The biaxial strain in the (001) plane at which the band gap of Mg2SiSnN4 (I-4) equals 2.23 eV, to within 0.01 eV, is found by calculations in CP2K with PBE+D3. Before these calculations, the structures were relaxed with PBEsol. Admissible settings: 0, +1.5, +3 and +4.5 %. No intermediate values can be computed.

The search begins at +1.5 %, where the value is 2.27 eV. This is too high. One run does not show which way to go, so a second run is made at +4.5 %. It gives 2.15 eV.

A line through the last two points meets the target at about +2.5 %. The run at +3 %, the nearest setting, yields 2.21 eV. The search ends without a match. The neighbouring settings +1.5 % and +3 % give results on either side of 2.23 eV, and both lie outside the tolerance. The nearer of the two is +3 % (2.21 eV). Linear interpolation places the target at about +2.5 %.